### Screening crystals of space group Pmm2 that contain oxygen for a target band gap

Objective: one of 12 crystals of space group Pmm2 that contain oxygen with a band gap of 0.4 eV, to within 0.1 eV. Method: PBEsol in FLEUR MaX-R8.1, one candidate per run. The candidates and their known mean atomic mass:

| candidate | mean atomic mass (u) |
|---|---|
| Na2ZnGeO4 | 31.00 |
| ZrHfSe2O2 | 76.61 |
| BaSrZr2O6 | 50.34 |
| HfTiPb2O6 | 73.68 |
| Li2CdSiO4 | 27.30 |
| SrTi2PbO6 | 48.65 |
| RbLiTa2O6 | 55.03 |
| NaLiCdSiO4 | 29.30 |
| BaSrTi2O6 | 41.67 |
| Na2HgGeO4 | 47.90 |
| BaSrTiSnO6 | 48.75 |
| Na2CdGeO4 | 36.88 |

Previous results for crystals of space group Pmm2 that contain oxygen establish a tendency for the band gap to be larger where the mean atomic mass is higher. The search makes use of this.

The search starts with SrTi2PbO6: 2.1 eV. Since the result is too high, the next candidate has a lower mean atomic mass. NaLiCdSiO4, with 29.30 u, gives 0.4 eV. With this result, the crystal matching the target of 0.4 eV is found.